The aim was to identify which of 9 crystals of four elements had a minimum direct gap of 0.7 eV within 0.1 eV. Candidates were calculated one after the other with r2SCAN in the unnamed plane-wave code.

Earlier calculations had provided the volume per atom for every candidate, as summarised in the following table.

```
candidate           volume per atom (Å³)
AlGa4P4N (R3m)                      18.2
AlInSbAs (Pm)                       28.7
Al2Ga2Sb3As (R3m)                   27.5
KTi2BiO6 (P4/mmm)                   11.8
ZnCdSi2As4 (I-4)                    22.7
HfAl2SnO6 (P4/mmm)                  10.0
Sr2ZrHfO6 (Fm-3m)                   14.1
Ba2ZnMoO6 (Fm-3m)                   13.3
TaNbAg2O6 (R-3)                     12.1
```

Among crystals of four elements, a larger volume per atom had mostly gone with a smaller minimum direct gap in earlier results, and this was used to select the next candidate.

The search started with ZnCdSi2As4 and obtained 1.3 eV.

To lower the result, we selected Al2Ga2Sb3As, whose volume per atom of 27.5 Å³ was larger, and obtained 0.7 eV.

This value fell within the tolerance, so the crystal was accepted and the search was concluded.